We look for the biaxial strain in the (0001) plane that gives Zn2SiSnO6 (R3) a band gap of 1.816 eV, to within 0.020 eV, using PBE in VASP. We can run the calculations only at 0, +1, +2 and +3 %.

We start at 0 % and get 2.111 eV. The first run sits at an end of the available settings and comes out too high. That leaves settings on one side only. Next is +2 %, which gives 1.813 eV. That lies close enough to 1.816 eV, and the search ends after two runs.